The goal is a lattice parameter c of 12.49 Å for WMoTe2S2 (P-6m2), within 0.03 Å, by adjusting the pressure. The runs below were done with PBE+D3(BJ) in GPAW 26.7.0. Of all the settings one might want, only 0, 2, 4 and 6 GPa can actually be computed.

The first calculation is at 6 GPa and yields 12.37 Å.
So far the result is too low, and because pressure usually shortens the lattice parameters, the search moves to 2 GPa. That run gives 12.69 Å.
A linear estimate based on the last two runs suggests 4.5 GPa. The closest setting is 4 GPa, and the calculation there gives 12.51 Å.
This result is close enough to 12.49 Å, and the search ends after three runs.